The aim is to find, among 14 crystals of space group Fmmm, one with a density of 2.360 g/cm³, within a tolerance of 0.200 g/cm³. The calculations use PBEsol in GPAW 26.7.0 and are done one candidate at a time. The mean atomic mass of each candidate is already known and is listed below.

```
candidate  mean atomic mass (u)
CdAuSi                      112
In2TeS                       97
ScNbSi                       55
GaTlTeSe                    120
CsAuICl2                    106
Rb2Ni3S4                     53
GeSn                         96
Rb2Pd3S4                     69
Rb2Pt3S4                     98
Al                           27
Mn2Au                       102
GaInTeSe                     98
FeSiGe                       52
AlCuSn                       70
```

Among crystals of space group Fmmm, a higher mean atomic mass has mostly gone with a higher density in earlier results. We use this to pick the next candidate.

The search begins with GaTlTeSe, and the result is 7.255 g/cm³.

The value is too high, which points to a lower mean atomic mass. The next choice, Rb2Pd3S4 at 69 u, yields 4.709 g/cm³.

Since the result exceeds the target, the next choice is FeSiGe, whose mean atomic mass of 52 u is lower. It yields 6.677 g/cm³.

The rule of thumb fails for FeSiGe, whose result lies further from the target. So the mean atomic mass is not the only thing that counts. We continue the search. Since the result exceeds the target, the next choice is Al, whose mean atomic mass of 27 u is lower. It yields 2.451 g/cm³.

That matches the target of 2.360 g/cm³, so this crystal is the one sought.